The question is which of 9 crystals that contain aluminium has a minimum direct gap of 2.01 eV, within 0.07 eV. We calculate the minimum direct gap with revPBE in GPAW, one candidate at a time. For each candidate, the mean nearest-neighbour distance is known from previous calculations, as listed below.

```
candidate,structure,mean nearest-neighbour distance (Å)
Ga3AlN4,P3m1,1.97
Al2AsP,P-4m2,2.43
Al2GaSb2As,Imm2,2.58
YAlN2,R-3m,2.23
BaAlSiH,P3m1,2.17
AlGa3Sb2P2,Amm2,2.51
Al3As2P,Imm2,2.43
MgAl2C2,P-3m1,2.13
InAlN2,R-3m,2.17
```

Earlier results for crystals that contain aluminium show that those with a larger mean nearest-neighbour distance mostly have a smaller minimum direct gap. We use this to guide the choice of candidates.

For the first candidate, BaAlSiH, the result is 1.19 eV. Too low. We therefore moved to a smaller mean nearest-neighbour distance and took Ga3AlN4, with 1.97 Å. It yields 1.97 eV. The result lies close enough to 2.01 eV, which makes this crystal the one we wanted. The search ended after two runs.